Finding the strain along [010] under uniaxial stress that gives BeSiN2 (Pna2_1) a target band gap

We search for the strain along [010] under uniaxial stress that brings the band gap of BeSiN2 (Pna2_1) to 5.14 eV ± 0.01 eV. All runs use LDA in GPAW 26.7.0 with local orbitals. All structures had first been relaxed using PBEsol. Runs are possible only at -2.4, -1.6, -0.8 and 0 %.

At 0 %, the first run gives 5.37 eV.

The first run was at an end of the available range, and the result came out too high. This leaves settings on one side only. The next choice is −1.6 %, which gives 5.24 eV.

Drawing a straight line through the last two results gives about −2.83 %. At −2.4 %, the nearest setting, the result is 5.14 eV.

This value is within the tolerance of the target. The search took three runs in total.